Which share of Ge replaced by Sn gives Si5Ge3 (Amm2) an estimated Vickers hardness of 5.27 GPa, within 0.20 GPa? Runs with PET-OMat-S in UPET settle this. Only 0, 33.3, 66.7 and 100 % may be used as settings for the runs.

The first run, at 0 %, gives 8.21 GPa. The first run, at the outermost setting, gave a value that is too high. With that, the search can only move in one direction. Next comes 33.3 %, with a result of 6.96 GPa. A straight line through the two latest results meets the target near 78 %, so the next run is at 66.7 %: 6.29 GPa.

Continuing in the same direction, at 100 % the result is 5.17 GPa. This falls within the tolerance, which ends the search. Exactly 5.27 GPa corresponds, by interpolation, to about 97.0 %.

The following table sets out each run in turn, in the order in which the calculations were made.

```
share replaced (%)  estimated Vickers hardness (GPa)
0                                               8.21
33.3                                            6.96
66.7                                            6.29
100                                             5.17
```